For TiSiO4 (P2), the aim is to find the strain along [010] under uniaxial stress at which the volume per atom becomes 15.65 Å³, within 0.02 Å³. This was done with rigid-ion Morse, using LAMMPS 22 Jul 2025. I should say that runs are possible at 0, +0.75, +1.5 and +2.25 % and at nothing in between.

The first run, at 0 %, gave 15.54 Å³. The value so far is too low. Since stretching a crystal usually gives it more volume, the next setting belongs on the side that corrects this, so I tried +0.75 %, which gives 15.65 Å³. This result is close enough to 15.65 Å³, so no further runs are needed. The search took two runs in total.